The task: among 14 crystals of the CdI2 type, find one whose elastic constant C13 is 11 GPa, within 1 GPa. We run PBE+D3(BJ) in the unnamed code for one crystal at a time. The table below lists the formation energy for every candidate, taken from earlier calculations.

| candidate | formation energy (eV/atom) |
|---|---|
| ZrS2 | -1.68 |
| SnS2 | -0.55 |
| ZrTe2 | -0.89 |
| TiSe2 | -1.13 |
| NbSe2 | -0.83 |
| VS2 | -1.00 |
| TiS2 | -1.43 |
| TaSe2 | -0.80 |
| PtS2 | -0.48 |
| TaS2 | -1.17 |
| HfS2 | -1.69 |
| GeSe2 | -0.16 |
| PtTe2 | -0.39 |
| SnSe2 | -0.37 |

To choose, we use what earlier results show for crystals of the CdI2 type. Those with a higher formation energy mostly have a higher elastic constant C13 as well. The first candidate is SnSe2. Its elastic constant C13 comes out as 18 GPa. Too high. The next candidate should have a lower formation energy. We choose TaSe2, whose formation energy is -0.80 eV/atom, and get 17 GPa. We are above the target. So we look for a lower formation energy. TiSe2, at -1.13 eV/atom, gives 18 GPa. The result for TiSe2 moved away from the target. That goes against the rule of thumb. So the formation energy is not all that counts. The search goes on. We are above the target. So we look for a lower formation energy. TiS2, at -1.43 eV/atom, gives 12 GPa. This is the crystal we were looking for.